Find the pressure that brings the density of MnFeCo3Ni3 (P-4m2) to 9.346 g/cm³ within 0.030 g/cm³. Calculations use PBEsol in VASP. We may carry out runs at 0, 3, 6 and 12 GPa and at no intermediate or additional settings.

We start at 3 GPa and obtain 9.215 g/cm³.

At present the value is too low. It is known that pressure raises the density, so the search moves to 6 GPa. This gives 9.345 g/cm³. This falls within the tolerance, which ends the search.